This entry seeks, among 9 crystals that contain beryllium, one with a band gap of 0.90 eV, within 0.09 eV. The band gap is calculated for one candidate at a time with LDA in GPAW.

Each candidate's mean nearest-neighbour distance, taken from earlier calculations, is shown in the following table.

| candidate | mean nearest-neighbour distance (Å) |
|---|---|
| CaBe2Ge2 (P4/nmm) | 2.443 |
| BeAu2 (I4/mmm) | 2.487 |
| BeCd2Te2S (I-4m2) | 2.474 |
| ZnBeSe2 (R3m) | 2.255 |
| BeCdHgSe3 (P3m1) | 2.401 |
| BeSnP2 (I-42d) | 2.242 |
| Be2Ge (antifluorite) | 2.294 |
| BeWO4 (F-43m) | 1.628 |
| Be6Te5Se (Cm) | 2.319 |

Earlier results for crystals that contain beryllium show that those with a larger mean nearest-neighbour distance mostly have a smaller band gap. This guides the choice among the candidates.

A first calculation, for ZnBeSe2, yields 2.22 eV. With the result too high, BeCd2Te2S is chosen for its larger mean nearest-neighbour distance of 2.474 Å. It returns 0.94 eV. With this result, the crystal sought has been found, and the search stops after two runs.